For Fe6CoNi2Pd (P4mm), we look for the strain along [100] under uniaxial stress that brings the density of states near the Fermi level to 0.997 states/eV per atom, to within 0.005 states/eV per atom, using PBEsol calculations in GPAW. Runs can be done only at -3, -1.5, 0, +1.5 and +3 %, and at no other settings.

We start at 0 %, which gives 0.941 states/eV per atom. That is below the target, and a single run does not show which way to move, so a second run is made at +1.5 %. It gives 0.971 states/eV per atom. Drawing a straight line through the last two results puts the target near +2.8 %. We run the nearest available setting, +3 %, and get 1.000 states/eV per atom. That is within tolerance of the target, so the search stops here after three runs.